Finding the pressure that gives Nb (bcc) its wanted density

For Nb (bcc), we search for the pressure that yields a density of 8.83 g/cm³ within 0.01 g/cm³, running r2SCAN calculations in GPAW. We restrict the runs to 0, 1.5, 3 and 6 GPa, and no intermediate settings are computed.

A first run at 1.5 GPa returns 8.62 g/cm³. The current result is too low, and pressure raises the density. The next run therefore uses 3 GPa and yields 8.70 g/cm³. The linear estimate from the last two runs points to about 5.4 GPa. We run the nearest available setting, 6 GPa, and obtain 8.83 g/cm³. The value now falls within the tolerance, which ends the search after three runs.

For reference, the table below gives the full sequence of runs described so far.

| pressure (GPa) | density (g/cm³) |
|---|---|
| 1.5 | 8.62 |
| 3 | 8.70 |
| 6 | 8.83 |